**Finding a crystal with a set Young's modulus among crystals that contain gallium**

Using PET-OMAD-S in UPET, we calculate the Young's modulus of 13 crystals that contain gallium one by one until a value of 109.30 GPa, within 5.00 GPa, turns up.

From earlier calculations, the formation energy of each candidate is already known:

```
candidate,formation energy (eV/atom)
AlGaIn2Sb3As (Pm),-0.1133
Al3Ga3Sb2As2P2 (Pc),-0.2749
Al2GaBP2N2 (Pm),-0.5854
Al2Ga5Sb3As4 (R3m),-0.2169
GaBSb2 (P3m1),0.2783
Ga2InBi2Sb (P3m1),0.0129
Y4AlGaN6 (P-3m1),-1.3849
Li6GaCu (P-6m2),-0.0677
Ga2HgS4 (I-4),-0.5827
Ga3InAs4 (P-43m),-0.2668
GaSbP6 (R3m),-0.0202
GaAlP2 (P3m1),-0.4780
ScHfGa2Mo2 (Amm2),-0.3323
```

Earlier results for crystals that contain gallium point to a trend. A higher formation energy mostly comes with a lower Young's modulus, so we pick candidates accordingly. Candidate one: Y4AlGaN6. Result: 164.97 GPa. That result is too high, so a crystal with a higher formation energy comes next: Al2GaBP2N2, whose formation energy is -0.5854 eV/atom. It gives 187.94 GPa. Contrary to the rule of thumb, Al2GaBP2N2 takes us further from the target. The formation energy is clearly not the only factor, and we continue. Since the value is too high, the next crystal should have a higher formation energy. The choice is Ga2InBi2Sb, at 0.0129 eV/atom, and it yields 46.57 GPa. Following a straight line through the last two points, we look for a formation energy near -0.2526 eV/atom. That leads to Ga3InAs4 (-0.2668 eV/atom), with a result of 82.47 GPa. From the last two results, a linear estimate places the target at a formation energy of about -0.4758 eV/atom. Among the candidates left, GaAlP2 with -0.4780 eV/atom is nearest. It gives 108.54 GPa. That matches the target within the tolerance. This crystal is the one we were looking for.